The question considered here is which pressure brings the density of NiSb (NiAs type) to 9.21 g/cm³, to within 0.05 g/cm³. It is answered by calculations in Quantum ESPRESSO 7.5 with PBEsol. Runs were possible at 0, 5, 10, 15 and 20 GPa only, and the discussion below is confined to these settings.

The first calculation, at 0 GPa, gives 8.89 g/cm³. At 10 GPa, the calculation gives 9.50 g/cm³. This setting was selected because the preceding value was too low and because pressure raises the density. Drawing a straight line through the two most recent results, the target would be met at approximately 5.2 GPa. The calculation is therefore made at 5 GPa, the nearest available setting, and gives 9.21 g/cm³. With this result, the target of 9.21 g/cm³ is met within the tolerance, and the search concludes after three runs.